### Pressure as a means of setting the lattice parameter b of CoPbH3 (Cmcm)

The aim is to find the pressure that brings the lattice parameter b of CoPbH3 (Cmcm) to 14.0218 Å with a tolerance of 0.0300 Å. Calculations are carried out at the rVV10 level in the unnamed code. The search is restricted to the discrete settings 0, 1, 2, 3 and 4 GPa.

The first calculation, at 1 GPa, gives 13.7717 Å. The present value is too low. Because pressure usually shortens the lattice parameters, the appropriate next setting is 0 GPa, and this yields 14.0049 Å. At 0 GPa, the value of 14.0049 Å lies within tolerance, concluding the search after two runs.